## A search among crystals of space group P4/mmm for a given formation energy

The goal was to identify which of 12 crystals of space group P4/mmm has a formation energy of 0.272 eV/atom to within 0.040 eV/atom. For this purpose, the formation energy was calculated with WC in Quantum ESPRESSO 7.5, one candidate after another. The candidates and their volume per atom, taken from earlier calculations, are summarised in the following table.

```
candidate   volume per atom (Å³)
AuPd2Sn                    16.64
TiRuSi2                    13.37
Al3Cu                      14.70
ZrTaC2                     11.80
LiSc                       21.51
TaNbC2                     11.05
NaLiCl2                    19.78
ZrTiC2                     11.48
TiTaC2                     10.53
HfTaC2                     11.60
SnPb                       30.06
TiNbAl2Ru4                 14.08
```

Earlier results for crystals of space group P4/mmm show that those with a larger volume per atom mostly also have a higher formation energy, and this trend guided the choice among the candidates.

For the first candidate, TaNbC2, we obtain a formation energy of -0.664 eV/atom.

This is below the target, so we turned to a crystal with a larger volume per atom, namely LiSc (21.51 Å³), which gives 0.260 eV/atom.

Its value matches the target of 0.272 eV/atom within the tolerance, so this is the crystal that was sought.